# Screening of crystals of three elements by minimum direct gap

This entry records a search among 9 crystals of three elements for one with a minimum direct gap of 1.7 eV, to within 0.2 eV. Candidates are calculated one after another using HSE06@PBE in GPAW. The structures used here are those obtained from a relaxation with LDA. The following table gives the known mean atomic mass of each candidate.

| candidate | structure | mean atomic mass (u) |
|---|---|---|
| LaGaO3 | R-3c | 51.3 |
| Ag2BrCl | R-3m | 82.8 |
| Al3GaO6 | R3 | 24.7 |
| MgZnSe2 | P3m1 | 61.9 |
| ZrHf3S8 | C2/m | 73.6 |
| HgPbS2 | R3m | 118.0 |
| Na4Br2O | I4/mmm | 38.3 |
| Si2CO6 | C2 | 18.2 |
| CsPb2Cl5 | I4/mcm | 90.6 |

For crystals of three elements, previous results indicate that the minimum direct gap is mostly smaller when the mean atomic mass is higher. This is used to order the candidates. The first calculation, for LaGaO3, yielded 5.8 eV. As the value is too high, the search moved to a higher mean atomic mass, choosing CsPb2Cl5 (90.6 u). The calculation gave 5.0 eV. Too high. Following the rule of thumb, HgPbS2 was chosen next for its higher mean atomic mass of 118.0 u, and it gave 1.8 eV. The result matches the target of 1.7 eV, so this is the crystal that was looked for. The search took three runs.